Calculations with PET-MAD-S 1.6 in UPET 0.3.1 are used to determine the biaxial strain in the (11-20) plane at which the strain normal to the plane of ScCo3B2 (P6/mmm) equals -1.163 %, within 0.100 %. Calculations can be carried out at the following settings only: -1.5, -0.75, +0.75 and +1.5 %.

At +0.75 %, the calculation yields -0.583 %. It is known that a crystal that is stretched in a plane usually gets thinner across it. With the current value too high, the setting is therefore moved to +1.5 %, and -1.126 % is obtained. The result agrees with the target within the tolerance, so the search is stopped after two runs.